Which of 11 crystals of space group R-3 has a volume per atom of 26.8 Å³, within 0.3 Å³? This is answered by calculating the volume per atom of one candidate at a time, with MACE-MPA-0 in MACE.

The search uses the mean atomic mass of each candidate, already known and given in this table.

| candidate | mean atomic mass (u) |
|---|---|
| LuAl3O6 | 35.2 |
| La4Si3O12 | 43.8 |
| LiMnF3 | 23.8 |
| Ti8O13 | 28.1 |
| La2AlBiO6 | 61.0 |
| La2PtGeO6 | 64.2 |
| Zr7Pb2O16 | 52.4 |
| La2CdMoO6 | 58.2 |
| PdPt3Bi8 | 197.0 |
| HfSn3O8 | 55.2 |
| MgGeS3 | 38.6 |

Within crystals of space group R-3, previous results show a link between the two properties: a higher mean atomic mass mostly means a larger volume per atom. The next candidate is chosen with this in mind. The search starts with La2CdMoO6, whose volume per atom turns out to be 14.3 Å³. The last result is too low, so a crystal with a higher mean atomic mass is next: PdPt3Bi8, whose mean atomic mass is 197.0 u. It gives 26.6 Å³. The search stops here, since this crystal is the one that was looked for.